At which biaxial strain in the (001) plane does the mean nearest-neighbour distance of ScTaMo2 (P2/m) reach 2.748 Å, within 0.003 Å? Calculations with PBE in CP2K 2026.2 answer this. Calculations can be done for -2, -1, 0, +1 and +2 % and for no other setting.

At 0 %, the first run yields 2.769 Å. The value so far is too high. We know that stretching a crystal usually moves its atoms apart. This points to -1 % as the next setting. It gives 2.754 Å.

The last step went the right way but not far enough. The next run goes further, to -2 %. It gives 2.740 Å. The target of 2.748 Å lies between the results for -2 % and -1 %. Neither result is within the tolerance. The closer one is -1 %, with 2.754 Å. A straight line between the two results reaches the target at about -1.4 %.